## Finding the share of Nb replaced by Ta at which NbN (I4_1md) reaches a target density

The question is which share of Nb replaced by Ta gives NbN (I4_1md) a density of 9.9 g/cm³, with a tolerance of 0.3 g/cm³. RPBE calculations in VASP settle it. Only the settings 0, 25, 50, 75 and 100 % are available for calculation, and no values in between can be run.

Starting at 100 %, the result is 14.6 g/cm³. The search began at the limit of the available settings, and the result there was too high. With only one direction left open, the next run took 50 % and returned 11.3 g/cm³.

The last two runs, joined by a straight line, point to about 29 %. At 25 %, the nearest available setting, the result is 9.7 g/cm³. This is within the tolerance. The search is complete after three runs.